The search covers 12 crystals that contain sulfur. The goal is a volume per atom of 20.9 Å³, within 0.3 Å³. Each candidate is calculated in turn with PBE in the unnamed code.

The mean atomic mass of each candidate is already known:

```
candidate              mean atomic mass (u)
TlHg3S2 (P-3m1)                         145
BiSbS4 (P6/mmm)                          76
ScS4 (P4/mcc)                            35
Zn2S (P-4m2)                             54
ZrTaS3 (P4/mmm)                          74
Zn5CdS6 (P3m1)                           53
CuInS2 (chalcopyrite)                    61
Mg3ZnS4 (P4/mmm)                         33
Ti2SnS (P6/mmm)                          62
Cd3SeS2 (P6_3mc)                         80
Ti2TeS (P6_3/mmc)                        64
Cd5S (P-3m1)                             99
```

In crystals that contain sulfur, mean atomic mass and volume per atom mostly rise together, according to earlier results. So a higher mean atomic mass points to a larger volume per atom. This guides the choice.

First comes ScS4, with a volume per atom of 20.4 Å³. The value is too low. So the next pick is Zn5CdS6, whose mean atomic mass is higher, at 53 u. It gives 21.1 Å³. Its value meets the target of 20.9 Å³. This is the crystal that was looked for.